Using PBE in Quantum ESPRESSO, we look for the biaxial strain in the (111) plane at which the electronic permittivity of AlN (rock salt) comes to 5.11, with a tolerance of 0.01. Before these calculations, we relax the crystal structures with PBEsol. Only the settings -2, -1, 0, +1 and +2 % are open to us for calculations.

At 0 %, our first run yields 5.05.
The value lies below the target. Since a single run does not tell us the direction, we try −1 % next and obtain 4.99.
The last two runs suggest, by a straight line, that the target lies at about +1.0 %. We therefore run at +1 %, the closest available choice, and get 5.11.
Since the value is within the tolerance, the search ends.